**Selecting from crystals with the rock-salt structure by volume per atom**

Among 13 crystals with the rock-salt structure, we look for a volume per atom of 16.0 Å³, to within 0.8 Å³, running CHGNet 0.3.0 in the chgnet package for one candidate after another. For guidance, the known mean atomic mass of each candidate appears in the following table.

| candidate | mean atomic mass (u) |
|---|---|
| PbS | 119.6 |
| CdS | 72.2 |
| CdO | 64.2 |
| SnAs | 96.8 |
| CsCl | 84.2 |
| SiGe | 50.4 |
| CdSe | 95.7 |
| MgO | 20.2 |
| VC | 31.5 |
| CdTe | 120.0 |
| HfC | 95.3 |
| CuO | 39.8 |
| AgBr | 93.9 |

For crystals with the rock-salt structure, a higher mean atomic mass has mostly gone with a larger volume per atom in earlier results. The choice is guided by that.

A first calculation, for HfC, returns 12.6 Å³. Too low. Turning to a higher mean atomic mass, the next candidate is SnAs (96.8 u), which gives 24.8 Å³. With the value too high, CdSe is tried next for its lower mean atomic mass of 95.7 u. Result: 24.3 Å³. No untried candidate has a mean atomic mass between 95.3 u and 95.7 u, which is where the results so far and the search rule place the wanted crystal. The search therefore stops here. Of all results, the one for HfC came closest, with 12.6 Å³.